Using r2SCAN in GPAW, we calculate the effective hole mass of 11 crystals that contain zinc one by one until one comes within 0.04 mₑ of 0.35 mₑ. Here is the band gap of each candidate, taken from earlier calculations.

| candidate | band gap (eV) |
|---|---|
| ZnAlInO4 (Imma) | 2.8 |
| CdZnS2 (R3m) | 1.8 |
| ZnSe (wurtzite) | 2.0 |
| MgZnCd4S6 (P3m1) | 1.9 |
| Zn3SnSe2S2 (Cmm2) | 0.7 |
| Mg3Zn2Cd3Te8 (Pm) | 1.6 |
| ZnCd2HgSe4 (P3m1) | 0.6 |
| Zn3CdTe2Se2 (Cmm2) | 1.2 |
| Mg2ZnO3 (P-3m1) | 3.9 |
| ZnCdHgTe3 (Imm2) | 0.7 |
| ZnCd3Te3S (Amm2) | 0.4 |

To choose among the candidates, we lean on earlier results for crystals that contain zinc. In those, a larger band gap mostly came with a larger effective hole mass.

Our first calculation is for Zn3CdTe2Se2. The result is 0.25 mₑ.

Too low, so the next candidate should have a larger band gap. We take Mg3Zn2Cd3Te8 (1.6 eV) and get 0.35 mₑ.

This crystal meets the target of 0.35 mₑ within the tolerance, and the search ends.